The biaxial strain in the (0001) plane required for a target minimum direct gap in Al3SbAs2 (P3m1)

To locate the biaxial strain in the (0001) plane that brings the minimum direct gap of Al3SbAs2 (P3m1) to 0.84 eV (tolerance 0.01 eV), we carried out a series of r2SCAN+D3(BJ) calculations with VASP 6.6.1. Calculations are available only at the following settings: -1, -0.5, 0, +0.5 and +1 %.

The first run, at -1 %, gives 0.91 eV. Since the initial calculation was performed at the extreme setting and already exceeded the target, the search could continue in one direction only. The setting 0 % was examined next and yielded 0.83 eV. The tolerance is thus satisfied, and the search terminates after two runs. The exact target of 0.84 eV corresponds, by interpolation between the runs, to about -0.125 %.